Locating the biaxial strain in the (010) plane at which Ni2SiGe (Pmn2_1) attains a target in-plane stress

We determine the biaxial strain in the (010) plane at which the in-plane stress of Ni2SiGe (Pmn2_1) reaches 1.4 GPa within 0.3 GPa, using PET-OMat-S calculations in UPET 0.3.1. Calculations are available only at the following settings: -2, -1, +1 and +2 %.

An initial run at +2 % gives 2.9 GPa. The current value is too high. Since more stretching needs more tensile stress, the next run uses +1 % and gives 1.6 GPa. This agrees with the target within the tolerance. The search ends after two runs.